Target: a lattice parameter a of 3.9439 Å ± 0.0020 Å for Sr2MgTeO6 (P4/mmm), by adjusting the pressure. Calculations: PBEsol, the unnamed code. Runs are restricted to 0, 2, 4 and 6 GPa, and no other settings can be requested.

The first run, at 0 GPa, gives 3.9612 Å. The current result is too high, and pressure usually shortens the lattice parameters. The search therefore moves to 4 GPa and obtains 3.9294 Å. A straight line through the two latest runs hits the target near 2.2 GPa, so the next run is at 2 GPa. It gives 3.9449 Å. This is within the tolerance, so the search ends.